Control of mean nearest-neighbour distance in Y2GaInSe6 (P-6m2) by pressure

The task is to determine the pressure at which the mean nearest-neighbour distance of Y2GaInSe6 (P-6m2) reaches 2.565 Å, within 0.004 Å. This is addressed by calculations with LDA in CP2K. Calculations are available only at the following settings: 0, 2, 4 and 6 GPa.

The starting point is 4 GPa. The result there is 2.577 Å.

At this stage the result is too high. It is known that pressure usually brings the atoms closer together. The search therefore moves to 6 GPa, where the value is 2.557 Å. The search ends without a setting that satisfies the tolerance. Between the adjacent settings 4 GPa and 6 GPa the result crosses 2.565 Å, but neither value is close enough. Of the two, 6 GPa comes closest with 2.557 Å. Interpolating linearly, the target would be reached at about 5.2 GPa.